Calculations with PBE in GPAW 26.7.0 were run one candidate at a time to find which of 10 crystals that contain oxygen had a band gap of 3.676 eV, within 0.100 eV. The crystal structures had been relaxed beforehand with PBEsol.

The mean atomic mass of each candidate was already known and is listed below.

```
candidate  structure  mean atomic mass (u)
CaTaSbO6       F-43m                  48.8
In3ClO4       P4/mmm                  55.5
BaCaZr2O6     P4/mmm                  45.6
ZnCdSiO4        Imma                  38.6
Li7SbO6           R3                  19.0
MgSc2GeO6     P4/mmm                  28.3
TaAlO4          P2/c                  45.3
Hf2SiGeO8       Imm2                  48.8
SiPb6O8       P6_3mc                  93.3
KNaTiO3         C2/c                  26.3
```

We used a trend seen in earlier results for crystals that contain oxygen: a higher mean atomic mass mostly went with a smaller band gap.

1. The first candidate was ZnCdSiO4, whose band gap came out at 1.593 eV.
2. Since the value was too low, the next candidate had a lower mean atomic mass. This was Li7SbO6, with a mean atomic mass of 19.0 u, and it gave 3.810 eV.
3. A straight line through the last two results put the target at a mean atomic mass of about 20.2 u. Of the candidates left, KNaTiO3 came nearest, at 26.3 u, and it gave 3.728 eV.

This was the crystal we had been looking for, and the search ended there.